The task is to find, among 12 films that contain indium, one with a surface energy of 0.13 J/m² within 0.03 J/m². Candidates are calculated one by one with r2SCAN in the unnamed code. The mean nearest-neighbour distance of each candidate is known from earlier calculations and is listed below.

```
candidate,crystal structure,film,mean nearest-neighbour distance (Å)
In2AsP(110),I-42d,8.6 Å,2.5571
Y2ScInN4(100),I-4m2,7.2 Å,2.2928
ScInN2(110),P4/mmm,4.5 Å,2.1933
InMo3Te3(0001),P6_3/m,9.2 Å,2.7622
InCl(001),Cmcm,15.8 Å,2.8047
GaInF6(11-20),R-3,5.2 Å,1.8565
InP(001),rock salt,13.6 Å,2.7138
In5Sb2AsP2(11-20),R3m,8.7 Å,2.6222
GaInSbAs(11-20),R3m,8.8 Å,2.5691
AlInBAs3(100),Imm2,5.7 Å,2.3104
YInN2(110),P4/mmm,4.8 Å,2.2809
Hf2InPt2Sb(110),I-42d,6.7 Å,2.6957
```

The search is guided by a trend seen in earlier results for films that contain indium: where the mean nearest-neighbour distance is larger, the surface energy is mostly lower. The search starts with InP(001), which gives 0.45 J/m². This is too high, so the next candidate has a larger mean nearest-neighbour distance: InCl(001), at 2.8047 Å. It gives 0.14 J/m². This is the crystal that was looked for, and the search stops here.